**Matching a required formation energy across crystals that contain bismuth**

To determine which of 11 crystals that contain bismuth has a formation energy of -0.382 eV/atom (tolerance 0.090 eV/atom), successive PBE calculations were performed in CP2K, one candidate at a time. The following table gives the known mean atomic mass of each candidate.

```
candidate           structure  mean atomic mass (u)
ScBiO3                   P3m1                 60.39
LiBiO2                   R-3m                 61.98
KBiO3        cubic perovskite                 59.21
LiTl2Bi3Se6              C2/m                126.37
GaIn2BiSe6                 R3                 98.22
KScTaBiO6                P4mm                 57.00
Ba4Zn2BiSb3                Cm                125.43
AlBiAsP                  P3m1                 85.46
Hg2Bi                  P6/mmm                203.39
GaBiO3                   R-3c                 65.34
GaCuBiI                P6_3mc                117.29
```

The selection relied on a trend seen in earlier results for crystals that contain bismuth, in which a higher mean atomic mass usually accompanies a higher formation energy.

The initial candidate was GaBiO3, whose formation energy came out at -1.297 eV/atom. Since the value was too low, GaCuBiI was calculated next, its mean atomic mass of 117.29 u being higher. The result was 0.168 eV/atom. Fitting a straight line to the last two results suggests a mean atomic mass of roughly 97.79 u. GaIn2BiSe6, at 98.22 u, is the closest of the candidates left and gave -0.399 eV/atom. This crystal thus satisfies the target of -0.382 eV/atom and concludes the search.